### Finding the share of Ga replaced by In that gives Ga3AsP2 (Cc) a target mean nearest-neighbour distance

At which share of Ga replaced by In does the mean nearest-neighbour distance of Ga3AsP2 (Cc) reach 2.40 Å, within 0.01 Å? You answer this with PET-OMat-S calculations in UPET 0.3.1. For this task, you pick your runs from 0, 33.3, 66.7, 83.3 and 100 % and from nothing else.

The search begins at 66.7 %, which gives 2.47 Å. That is too high, and one run does not show which way to go, so the second run uses 0 %. It gives 2.40 Å. The value is within the tolerance, and the search ends after two runs.